Here we search for the biaxial strain in the (0001) plane that gives In4SeS3 (P-3m1) an effective hole mass of 0.23 mₑ, within 0.01 mₑ, using PBE+D3(BJ) in VASP. The choice is limited to -1, 0, +1 and +2 %, the only settings at which runs can be made.

At +1 %, the first result is 0.18 mₑ. That is too low, and one run does not show which way to go, so we try +2 %. It gives 0.13 mₑ. A straight line through the last two runs reaches the target at about 0.0 %. The nearest available setting is 0 %, which gives 0.23 mₑ. This meets the target within the tolerance, and the search ends.

The following table summarises each run in the order of calculation.

| strain (%) | hole mass (mₑ) |
|---|---|
| 1 | 0.18 |
| 2 | 0.13 |
| 0 | 0.23 |